### Data on Al4Sb3As (Amm2): biaxial strain in the (001) plane and the resulting density

This section records a search for the biaxial strain in the (001) plane that brings the density of Al4Sb3As (Amm2) to 3.99 g/cm³, with a tolerance of 0.01 g/cm³. All runs use PBE+D3 in CP2K. Calculations are available only at the following settings: -0.8, 0, +0.8 and +1.6 %.

The first run, at 0 %, gives 4.05 g/cm³. As the result to date is too high, and because stretching a crystal usually lowers its density, the search moves to +0.8 %. This gives 4.02 g/cm³. A straight line through the last two runs reaches the target at about +1.60 %. The nearest available setting is +1.6 %, which gives 3.99 g/cm³. This value is acceptable, being within the tolerance, and the search concludes with three runs in all.